The question is at which pressure the lattice parameter c of Na3InSe2 (Pmmm) reaches 8.336 Å, within 0.010 Å, and r2SCAN calculations in VASP are used to find it. We can run the calculation at 0, 0.5, 1 and 2 GPa and at no other setting.

The first run, at 0 GPa, gives 8.407 Å. The value so far is too high, and since pressure usually shortens the lattice parameters, the next setting to try is 0.5 GPa, which gives 8.332 Å.

That falls within the tolerance, so no further runs are needed. For exactly 8.336 Å, the interpolation between runs points to roughly 0.473 GPa.